Looking for the share of I replaced by Cl that gives KI (rock salt) a band gap of 4.43 eV (within 0.04 eV). Using PBE+SOC in SIESTA. The available settings are 0, 25, 50 and 75 %. Nothing in between can be run.

Started at 25 %. Result: 3.87 eV. Too low. One run does not show which way to go. Second run at 50 %: 4.05 eV. Good direction. Not enough. Tried 75 %: 4.40 eV. This meets the target of 4.43 eV. Done after three runs.